This page records a search for the biaxial strain in the (001) plane that brings the in-plane stress of CsMn2P2 (I4/mmm) to -0.847 GPa (tolerance 0.200 GPa), using MACE-MPA-0 as implemented in MACE. Runs can be carried out at -1.6, -0.8, +0.8 and +1.6 % and at no other settings.

At +0.8 %, the initial calculation yields 0.935 GPa. So far the value is too high. It is known that more stretching needs more tensile stress. The search therefore continues with -1.6 %, and the result is -1.934 GPa. According to a straight line through the last two values, the target should be met at roughly -0.69 %. The run at -0.8 %, the nearest setting available, gives -0.956 GPa. As this lies within the tolerance around the target value, -0.847 GPa, the search stops here after three runs.

All of the runs discussed so far are collected in the table below, in chronological order.

```json
[
  {"strain (%)": 0.8, "in-plane stress (GPa)": 0.935},
  {"strain (%)": -1.6, "in-plane stress (GPa)": -1.934},
  {"strain (%)": -0.8, "in-plane stress (GPa)": -0.956}
]
```